So here's the problem: of 15 crystals of four elements, which one has an electronic permittivity of 4.28, to within 0.20? We'll compute the electronic permittivity one candidate at a time, with EV93 in VASP 6.6.1. Before these calculations, the crystal structures had already been relaxed with r2SCAN.

So before starting, here is the band gap of each candidate, as found in earlier calculations.

| candidate | structure | band gap (eV) |
|---|---|---|
| CuBC4N4 | P-43m | 3.240 |
| InTlTeS4 | I-4 | 1.364 |
| CaLa2SiO6 | R-3 | 4.083 |
| CuAgBi2O4 | P-6m2 | 0.799 |
| Mg2AlCuTe4 | I-42m | 1.871 |
| MgCdSnS3 | P3m1 | 0.915 |
| Al2CuAgO4 | P-6m2 | 1.133 |
| Mg2CdSeS2 | Cmc2_1 | 3.130 |
| Ba3SrNb2O9 | P-3m1 | 3.183 |
| Ti2SiGeO8 | I-4m2 | 2.784 |
| Mg2Al3GaO8 | Cm | 4.509 |
| La2MgSiO6 | R-3 | 4.151 |
| MgAlGaO4 | Cm | 3.635 |
| Mg2AlGa3O8 | Cm | 3.318 |
| SiGeSn2O8 | I-4m2 | 2.139 |

The choice is guided by earlier results for crystals of four elements, in which a larger band gap mostly came with a lower electronic permittivity. We start with MgCdSnS3, and its electronic permittivity comes out at 9.25. We're over the target, so the next candidate should have a larger band gap. Mg2Al3GaO8 has 4.509 eV, and it comes out at 3.14. A linear estimate from the last two results points to a band gap of roughly 3.838 eV. So we take MgAlGaO4, whose band gap is 3.635 eV, and get 3.31. We're under the target, so the next candidate should have a smaller band gap. Ti2SiGeO8 has 2.784 eV, and it comes out at 5.78. If we draw a straight line through the last two points, the target sits at a band gap near 3.301 eV. The closest remaining candidate is Mg2AlGa3O8, at 3.318 eV, which gives 3.45. A straight line through the last two results puts the target at a band gap of about 3.128 eV. Of the crystals left, Mg2CdSeS2 comes nearest with 3.130 eV, and it gives 4.36. That is within the tolerance, so this crystal is the one we were looking for, found after six runs.